Task: find the pressure at which the minimum direct gap of Cs2CuBiCl6 (Fm-3m) reaches 2.043 eV within 0.020 eV, using optB88-vdW calculations in VASP. Structures: relaxed with PBEsol before these calculations. Only the settings 0, 2, 4 and 8 GPa are available for runs.

The run at 8 GPa comes out at 2.194 eV. Since the first run, at an end setting, already gave a value that is too high, only one side is left. Next: 2 GPa, giving 1.960 eV.

The last two runs, joined by a straight line, point to about 4.1 GPa. At 4 GPa, the closest available, the result is 2.056 eV. The target of 2.043 eV is met within the tolerance, and the search stops here.